# Finding the biaxial strain in the (0001) plane that gives Y2C (R-3m) its target mean nearest-neighbour distance

We want the biaxial strain in the (0001) plane at which the mean nearest-neighbour distance of Y2C (R-3m) comes to 2.452 Å, give or take 0.002 Å. Calculations with PBE in Quantum ESPRESSO should tell us. Keep in mind that the calculations can only be done at -3, -2, -1 and 0 %.

Starting point: 0 %, which gives 2.479 Å.

So far the result is too high. We know that stretching a crystal usually moves its atoms apart, so that points to -1 % as the next setting. It gives 2.465 Å.

From the last two runs, a linear estimate lands at about -1.9 %. The closest setting we can use is -2 %. Result: 2.451 Å.

That is inside the tolerance, so the search stops here after three runs.